I searched for the biaxial strain in its plane that gives MoTe2 (single layer) a mean nearest-neighbour distance of 2.7016 Å, accepting a deviation of 0.0006 Å. All runs used LDA with CP2K. Runs are possible at -1, -0.5, 0, +0.5 and +1 % and at no other settings.

At 0 %, the calculation gives 2.7059 Å. At this point the result is too high. It is known that stretching a crystal usually moves its atoms apart, so the search moves to -1 %. This gives 2.6998 Å. Linearly, the target would be reached at about -0.70 %. The nearest setting available is -0.5 %, and it yields 2.7028 Å. This concludes the search without success. The results for -1 % and -0.5 % lie on either side of the target of 2.7016 Å, and no setting exists between them, but both miss the tolerance. Closest is -0.5 %, which gives 2.7028 Å. Linear interpolation puts the target at approximately -0.70 %.

Below is a summary of every run mentioned above, listed in the order in which it was made.

```
strain (%)  mean nearest-neighbour distance (Å)
0                                        2.7059
-1                                       2.6998
-0.5                                     2.7028
```